### Finding the share of Te replaced by Se that gives MgGa2Te4 (I-4) its wanted longitudinal speed of sound

This search targets a longitudinal speed of sound of 3.747 km/s, within 0.040 km/s, for MgGa2Te4 (I-4). The variable is the share of Te replaced by Se, and r2SCAN calculations in the unnamed plane-wave code supply each value. Runs are available at 0, 25, 50, 75 and 100 % and at no other settings.

The search starts at 50 %, where the result is 3.550 km/s. We need a second point to find the direction, as the result is too low. At 0 %, the calculation yields 3.260 km/s. A linear estimate places the target at about 84 %. Taking the nearest available setting, 75 %, we obtain 3.679 km/s. The last step helps but does not reach the target. Moving on to 100 % yields 3.860 km/s. The target of 3.747 km/s falls between the results for 75 % and 100 %, and no setting lies between these two. Neither result is within the tolerance. The best available choice is 75 %, with 3.679 km/s, while a straight line between the two results reaches the target at about 84 %.